This page tracks a search among 14 crystals of space group P3m1. The goal is a Fermi velocity of 1.852 ×10⁵ m/s, give or take 0.200 ×10⁵ m/s. Candidates are calculated one by one with PBEsol in GPAW.

The table below gives the known mean atomic mass of each candidate.

| candidate | mean atomic mass (u) |
|---|---|
| Pb2PH | 111.60 |
| VFeC | 39.60 |
| HfGeSnC | 95.46 |
| FeNiSbBr | 79.05 |
| Hg2PCl | 116.90 |
| InAgAuSb | 135.35 |
| CuBiTe2 | 131.93 |
| Cr2SeS | 53.76 |
| HgSnN2 | 86.83 |
| ZrNbN2 | 53.04 |
| TiGeSnC | 62.80 |
| TiAlCo | 44.59 |
| VSnPbC | 97.22 |
| CoNiCuIr | 93.35 |

Among crystals of space group P3m1, a higher mean atomic mass mostly goes with a higher Fermi velocity. This comes from earlier results. It helps us pick the next candidate.

For VSnPbC, the first candidate, we get 2.503 ×10⁵ m/s. This is too high. So we pick a crystal with a lower mean atomic mass: HgSnN2, at 86.83 u. It gives 1.718 ×10⁵ m/s. This crystal matches the target within the tolerance. The search is done.